We look for the biaxial strain in the (100) plane at which Si3Ge3SnC (Cm) has a mean nearest-neighbour distance of 2.2056 Å. A deviation of up to 0.0006 Å is accepted. Each run is a PET-OMat-S calculation with UPET. Only the settings 0, +0.5, +1 and +1.5 % are available for runs.

We start at 0 %. The result is 2.2010 Å. The search stands at a value that is too low. It is known that stretching a crystal usually moves its atoms apart. Following that, the next setting is +1 %. It gives 2.2095 Å. A linear estimate from the last two points puts the target near +0.54 %. We run +0.5 %, the closest setting. It gives 2.2057 Å. That is within the tolerance of the target. The search ends here.